For 8 crystals that contain vanadium, SevenNet-0+D3(BJ) calculations in SevenNet 0.13.0 determine the maximum zone-centre phonon frequency without LO shift one crystal at a time until one matches 476.1 cm⁻¹ within 20.0 cm⁻¹.

The following table lists the mean nearest-neighbour distance for each candidate, taken from earlier calculations.

| candidate | structure | mean nearest-neighbour distance (Å) |
|---|---|---|
| VCr2AlO6 | R3 | 1.939 |
| LuVO4 | I4_1/amd | 1.816 |
| Li2V4O11 | C2/m | 1.754 |
| VClO | Pmmn | 2.123 |
| HfTi2VO8 | Cm | 1.882 |
| NaVS3 | R3c | 2.254 |
| Zr2TiVS8 | P-3m1 | 2.478 |
| V4Cu2O11 | C2/m | 1.772 |

For crystals that contain vanadium, earlier results link a larger mean nearest-neighbour distance to a lower maximum zone-centre phonon frequency without LO shift in most cases, and the choice of the next candidate follows this trend. First, we calculate NaVS3 and obtain 448.6 cm⁻¹. That is too low, so the next candidate has a smaller mean nearest-neighbour distance: VClO, at 2.123 Å. It gives 483.3 cm⁻¹. The result falls within the tolerance of the target, so this crystal is the one sought, found after two runs.